Solving for the biaxial strain in the (001) plane at which NbAlCoRu (P4mm) reaches a target volume per atom

The question is at which biaxial strain in the (001) plane the volume per atom of NbAlCoRu (P4mm) reaches 13.60 Å³. A tolerance of 0.01 Å³ is allowed. Calculations with PBEsol in VASP 6.6.1 answer it. We can run the calculation at -2.4, -1.6, -0.8 and 0 %, and at no other setting.

At -2.4 %, the first run yields 13.32 Å³. The value so far is too low. We know that stretching a crystal usually gives it more volume. The next setting is therefore -0.8 %. It gives 13.48 Å³. Draw a straight line through the last two points. It meets the target near +0.40 %. At 0 %, the closest setting, we get 13.60 Å³. This is close enough. The search is complete after three runs.

The runs are summarized in the following table. They appear in the order in which they were carried out.

<table>
<tr><th>strain (%)</th><th>volume per atom (Å³)</th></tr>
<tr><td>-2.4</td><td>13.32</td></tr>
<tr><td>-0.8</td><td>13.48</td></tr>
<tr><td>0</td><td>13.60</td></tr>
</table>